The aim is to find, among 14 crystals of four elements, a crystal whose minimum direct gap comes to 1.204 eV within 0.100 eV. The minimum direct gap of one candidate at a time is calculated with PBE in Quantum ESPRESSO.

For each candidate, the formation energy is already available from earlier calculations and is collected in the table that follows.

| candidate | formation energy (eV/atom) |
|---|---|
| ScAlGaN3 (P3m1) | -0.97 |
| Li2NbBiO6 (Amm2) | -1.69 |
| Sr2ZrHfO6 (Fm-3m) | -3.30 |
| KZrCuS3 (Cmcm) | -1.29 |
| SrTi2PbO6 (Amm2) | -2.72 |
| ScSbTeS2 (Imm2) | -0.70 |
| SiGeSn2O8 (Cmm2) | -1.78 |
| Zn7HgSe4S4 (Pm) | -0.66 |
| La2TiPbO6 (R-3) | -2.76 |
| YInSi2O7 (C2) | -2.74 |
| Mg2HfGeO6 (R3) | -2.60 |
| ZrTiPb2O6 (I4mm) | -2.39 |
| Zn5Te2SeS2 (Imm2) | -0.61 |
| Sr2WMoO8 (I-4) | -2.62 |

In earlier results for crystals of four elements, a smaller minimum direct gap mostly appears together with a higher formation energy, and the search used this relation to decide which candidates to calculate.

The first candidate is SrTi2PbO6, which gives 2.545 eV. To bring the value down, the search turns to SiGeSn2O8, which has a higher formation energy of -1.78 eV/atom. Its result is 1.181 eV. This crystal is the one that was looked for, and the search stopped here.